The question is at which biaxial strain in the (110) plane the density of CsCaCl3 (cubic perovskite) reaches 2.951 g/cm³, within 0.010 g/cm³. We answer it with r2SCAN+rVV10 calculations in the unnamed code. The available runs are at -3, -1.5, 0, +1.5 and +3 % only.

At 0 % the result is 3.002 g/cm³. The value so far is too high. Since stretching a crystal usually lowers its density, the next setting to try is +1.5 %, and it gives 2.946 g/cm³.

The search ends at +1.5 % with 2.946 g/cm³, after two runs. If we interpolate, the exact value 2.951 g/cm³ falls at roughly +1.37 %.